The search concerns which of 10 crystals that contain oxygen has a mean nearest-neighbour distance of 2.2039 Å to within 0.0080 Å. Candidates are evaluated one by one using PBEsol in the unnamed plane-wave code.

The table below lists the previously known mean atomic mass of each candidate.

```
candidate           mean atomic mass (u)
ZnIn2SnO6 (R3)                     50.97
Lu2Hf2O7 (Fd-3m)                   74.45
GaInO3 (Cm)                        46.51
Ca2In2O5 (Pmm2)                    43.31
ZnCdC2O6 (R-3)                     29.78
TaVO4 (Cmmm)                       49.31
HfO2 (Pbcn)                        70.16
BaAg2O2 (I4_1/amd)                 77.01
KNa2AsO4 (I-42m)                   28.00
BaZr2SnO6 (I-42m)                  53.45
```

Candidates are selected on the basis that, for crystals that contain oxygen, earlier results mostly link a higher mean atomic mass with a larger mean nearest-neighbour distance.

1. Ca2In2O5 is calculated first and gives 2.0755 Å.
2. As the result is too low, BaZr2SnO6 is calculated next, its mean atomic mass of 53.45 u being higher. It yields 2.2075 Å.

With this value, the target of 2.2039 Å is reached, and this crystal was taken as the answer after two runs.